The question is which pressure brings the minimum direct gap of SiO2 (P3_221) to 6.171 eV, within 0.020 eV. Runs with PBEsol in VASP are used to find it. The search is restricted to 0, 1.5, 3 and 6 GPa, since runs are possible at these settings alone.

At 0 GPa, the result is 5.991 eV.
The first run was made at an extreme setting. Its result was too low. This left only the settings on one side as candidates. The next choice was 3 GPa, which gave 6.131 eV.
The direction was correct, but the step was too short. At 6 GPa, the result is 6.229 eV.
No available setting gives a result within the tolerance. The target of 6.171 eV is bracketed by the neighbouring settings 3 GPa and 6 GPa. Of these, 3 GPa comes closest, with 6.131 eV. A straight line through the two results meets the target at roughly 4.2 GPa.